At which biaxial strain in the (001) plane does the minimum optical phonon frequency of ZnS (zinc blende) come to 286.9 cm⁻¹, within 0.8 cm⁻¹? This is answered by LDA calculations carried out in VASP 6.6.1. Calculations can be carried out only at -2, -1, +1 and +2 %.

A first run is made at -1 %, giving 294.8 cm⁻¹.

Since the result is too high and one run does not show the direction, -2 % is tried next. The result is 296.5 cm⁻¹.

The step was in the wrong direction. At +1 %, on the opposite side, 286.5 cm⁻¹ is obtained.

The target of 286.9 cm⁻¹ is thus met within the tolerance, and the search is concluded after three runs.

Interpolating between the runs, a value of exactly 286.9 cm⁻¹ is expected at about +0.90 %.